I look for the pressure that gives SeC2S2N2 (Pnma) a minimum direct gap of 2.536 eV, within 0.007 eV. Method: r2SCAN+D3(BJ), run in the unnamed code. The available settings are 0, 0.5, 1 and 1.5 GPa, and nothing in between.

I begin with 0 GPa and get 2.591 eV.

I started at one end of the available settings and the value was too high. Every remaining setting lies on one side. With 0.5 GPa the value is 2.539 eV. That is within the tolerance, so I stop here.